**A hunt through crystals of space group P-6m2 that contain phosphorus for a given formation energy**

Which of 15 crystals of space group P-6m2 that contain phosphorus has a formation energy of -0.9108 eV/atom, within 0.0700 eV/atom? We calculate the formation energy for one candidate at a time, with LDA in VASP. Past calculations have worked out the mean nearest-neighbour distance for each of these crystals. The table below collects them.

```json
[
  {"candidate": "VBiP2Br2", "mean nearest-neighbour distance (Å)": 2.645},
  {"candidate": "Lu2GaP3", "mean nearest-neighbour distance (Å)": 2.655},
  {"candidate": "Al4B4As3PN4", "mean nearest-neighbour distance (Å)": 1.841},
  {"candidate": "WPI", "mean nearest-neighbour distance (Å)": 2.599},
  {"candidate": "Al2PN", "mean nearest-neighbour distance (Å)": 2.099},
  {"candidate": "LiIr6P4", "mean nearest-neighbour distance (Å)": 2.380},
  {"candidate": "VInP2Br2", "mean nearest-neighbour distance (Å)": 2.573},
  {"candidate": "CsBa2PCl2", "mean nearest-neighbour distance (Å)": 3.214},
  {"candidate": "LiCo6P4", "mean nearest-neighbour distance (Å)": 2.220},
  {"candidate": "CsBa2PBr2", "mean nearest-neighbour distance (Å)": 3.284},
  {"candidate": "ZnCdPF", "mean nearest-neighbour distance (Å)": 2.330},
  {"candidate": "CdPbPF", "mean nearest-neighbour distance (Å)": 2.456},
  {"candidate": "Cu2PBrN2", "mean nearest-neighbour distance (Å)": 2.116},
  {"candidate": "CsBa2PI2", "mean nearest-neighbour distance (Å)": 3.387},
  {"candidate": "CdHgPF", "mean nearest-neighbour distance (Å)": 2.452}
]
```

A rule of thumb guides the next pick. In earlier results for crystals of space group P-6m2 that contain phosphorus, those with a larger mean nearest-neighbour distance mostly have a lower formation energy.

1. The search begins with CsBa2PI2. The calculation gives -1.5907 eV/atom.
2. Too low. Lu2GaP3 has a smaller mean nearest-neighbour distance, namely 2.655 Å, so it comes next. It gives -0.9061 eV/atom.

The result is within the tolerance of the target value. This crystal is the answer.